Aim of this series: the biaxial strain in the (001) plane giving BaTiO3 (Pm) a band gap of 3.218 eV within 0.007 eV, found from runs with G0W0@PBE in ABINIT 10.8.3. Before these runs, the structures had been relaxed using PBEsol. Runs were possible only at 0, +0.5, +1 and +1.5 %.

The first run, at +1.5 %, gave 3.172 eV. The result of the first run, made at an end of the range of settings, was too low. That left only the settings on one side. +0.5 % was tried next and gave 3.258 eV.

A straight line through the last two runs reached the target at about +0.97 %. The nearest available setting was +1 %, which gave 3.213 eV. This result was close enough to the target of 3.218 eV, within the tolerance, and the search was finished.